Which of 10 crystals that contain chlorine has a bulk modulus of 32 GPa, within 1 GPa? To find out, we calculate the bulk modulus with PET-OMAD-S in UPET, one candidate at a time.

The following table gives, for each candidate, the volume per atom found in earlier calculations.

| candidate | structure | volume per atom (Å³) |
|---|---|---|
| SrCl2 | Pnnm | 32.5 |
| Ba3SrCl8 | Pm-3m | 30.7 |
| KPbCl3 | cubic perovskite | 35.1 |
| GeSnSbCl | Amm2 | 24.1 |
| Pb4CCl4 | I4/mmm | 24.4 |
| Ba5Br8Cl2 | P4/n | 34.1 |
| MgAg6Cl8 | Fm-3m | 21.3 |
| K2InAgCl6 | Fm-3m | 27.0 |
| CsPbI2Cl | P4/mmm | 44.0 |
| BaSrCl4 | P4/mmm | 29.6 |

A useful guide here comes from earlier results for crystals that contain chlorine. In these, a larger volume per atom is mostly found together with a lower bulk modulus, and we chose candidates accordingly.

Our first choice is GeSnSbCl, with a calculated bulk modulus of 54 GPa. That is too high. The next candidate should have a larger volume per atom, so we choose KPbCl3, with 35.1 Å³, and obtain 25 GPa. A linear estimate from the last two results points to a volume per atom of roughly 32.4 Å³. Among the crystals not yet calculated, SrCl2 is nearest at 32.5 Å³, and we obtain 29 GPa. A straight line through the last two results puts the target at a volume per atom of about 30.5 Å³. Of the candidates left, Ba3SrCl8 comes nearest, with 30.7 Å³, and it gives 33 GPa. That matches the target of 32 GPa, and so this crystal is the one sought. The search took four runs in total.